**Determination of the strain along [010] under uniaxial stress that yields a prescribed band gap in Al3InN4 (Cm)**

For Al3InN4 (Cm), the strain along [010] under uniaxial stress giving a band gap of 2.278 eV within 0.006 eV is searched for, using LDA as implemented in Quantum ESPRESSO. The crystal structures had previously been relaxed with r2SCAN. The settings considered here are restricted to -1.5, -0.75, 0, +0.75 and +1.5 %.

The first run, at 0 %, yields 2.248 eV. The result falls short of the target. A second run, at +1.5 %, is needed to establish the direction, and it gives 2.307 eV.

A linear estimate from the last two runs places the target near +0.76 %. The closest setting available is +0.75 %, and it yields 2.279 eV. The target is thus reached within the tolerance, and the search was completed after three runs.